For FeCoB2 (Pmn2_1), we seek the biaxial strain in the (010) plane at which the mean nearest-neighbour distance equals 1.9616 Å within 0.0010 Å, using PBEsol calculations in VASP. For reference, the available settings are -1.5, -0.75, 0, +0.75 and +1.5 %, and no others.

We begin at 0 %, which gives 1.9515 Å. The value so far is too low. Since stretching a crystal usually moves its atoms apart, the next run moves to +1.5 %, which gives 1.9620 Å. This lies within the tolerance, so the search ends after two runs.